## The formation energy of crystals of space group P4/mmm that contain bromine compared with a target value

Using PBE in Quantum ESPRESSO 7.5, we calculate the formation energy of 9 crystals of space group P4/mmm that contain bromine one by one until one reaches −1.7046 eV/atom, within 0.0200 eV/atom. Previous calculations provide the mean nearest-neighbour distance of each candidate. They are listed in the table below.

```
candidate   mean nearest-neighbour distance (Å)
CsPbBrCl2                                3.1311
K2FeCuBr6                                2.7757
LiCuBr2                                  2.7211
RbSnIBr2                                 3.2133
Na6IBrO2                                 2.5228
RbPbIBr2                                 3.2752
RbGeIBr2                                 3.0533
Cs4RbI3Br2                               3.8793
CsPbBr2Cl                                3.1743
```

Within crystals of space group P4/mmm that contain bromine, the formation energy has mostly been lower where the mean nearest-neighbour distance is larger, according to earlier results. This rule, limited to crystals of space group P4/mmm that contain bromine, steers the choice of candidates. First calculated is K2FeCuBr6, and the result is −0.9886 eV/atom. That is too high, so the next candidate has a larger mean nearest-neighbour distance: Cs4RbI3Br2, with 3.8793 Å. It gives −1.7104 eV/atom. The search ends with Cs4RbI3Br2, whose value of −1.7104 eV/atom meets the target of −1.7046 eV/atom. It took two runs.